The task is to find, among 13 crystals that contain oxygen, one with a maximum zone-centre phonon frequency without LO shift of 618 cm⁻¹, give or take 10 cm⁻¹. Candidates are calculated one by one with LDA in VASP.

Earlier calculations already give the bulk modulus of each candidate, as the table below shows.

```
candidate	structure	bulk modulus (GPa)
ZnCdO2	P3m1	130
SiPbO3	cubic perovskite	236
LiHf2BiO6	Fm-3m	191
Mg2ZnCdO4	P3m1	136
TiSiO4	Cmmm	280
Li2O	antifluorite	94
PbBiClO2	Cmcm	63
Mg4HgO5	Immm	164
GaInCu2O4	P2/m	163
NaTaSO2	P4/mmm	161
LaLuO3	P3m1	150
CuScO2	R-3m	162
Li2ZrMoO6	R-3	145
```

Previous results for crystals that contain oxygen suggest a useful rule: where the bulk modulus is higher, the maximum zone-centre phonon frequency without LO shift is mostly higher too. The search makes use of this.

For LaLuO3, the first crystal calculated, the maximum zone-centre phonon frequency without LO shift is 542 cm⁻¹.

The result falls short, pointing to a crystal with a higher bulk modulus. We take LiHf2BiO6, at 191 GPa, and obtain 933 cm⁻¹.

A straight line through the last two points suggests a bulk modulus near 158 GPa. Of those left, NaTaSO2 (161 GPa) comes closest, and yields 535 cm⁻¹.

From the last two results, the linear estimate is a bulk modulus of about 167 GPa. Mg4HgO5 comes nearest among those not yet tried, with 164 GPa, and gives 613 cm⁻¹.

This is the crystal being sought, so the search ends here.